## A search over the strain along [001] under uniaxial stress for a desired volume per atom in Al2CuAg (Pmm2)

At which strain along [001] under uniaxial stress does the volume per atom of Al2CuAg (Pmm2) come to 15.28 Å³, within a tolerance of 0.01 Å³? Calculations with MACE-MPA-0, carried out in MACE 0.3.16, are used to answer this. Runs were possible at 0, +1.5, +3 and +4.5 % only, and the discussion below is confined to these settings.

The first calculation, at 0 %, gives 15.09 Å³. At +3 %, the calculation gives 15.28 Å³. This setting was selected because the preceding value was too low and because stretching a crystal usually gives it more volume. This lies within the tolerance, and the search therefore ends after two runs.